I looked for the strain along [100] under uniaxial stress at which the mean nearest-neighbour distance of AlGaAsN (Pmm2) reaches 2.1202 Å, within 0.0005 Å, by calculating it with PBE in Quantum ESPRESSO. Only -0.75, 0, +0.75 and +1.5 % can be used as settings.

A first run at 0 % results in 2.1172 Å. I found the value to be too low. As stretching a crystal usually moves its atoms apart, the next setting to try was +0.75 %, and it gave 2.1204 Å. This falls within the tolerance, which ends the search after two runs.